## Share of Sn replaced by Pb needed to reach a target mean nearest-neighbour distance in CoSn2 (I4/mcm)

At which share of Sn replaced by Pb does the mean nearest-neighbour distance of CoSn2 (I4/mcm) reach 2.83 Å, within 0.01 Å? This is answered here by calculations with PET-OMat-S in UPET. Keep in mind that runs exist only for 0, 25, 50, 75 and 100 %, so the answer must be one of these settings.

The search starts at 50 %, and the value there is 2.78 Å. Since the result is too low and a single run gives no direction, the next calculation is at 75 %. The result is 2.83 Å. This meets the target within the tolerance, and the search stops after two runs.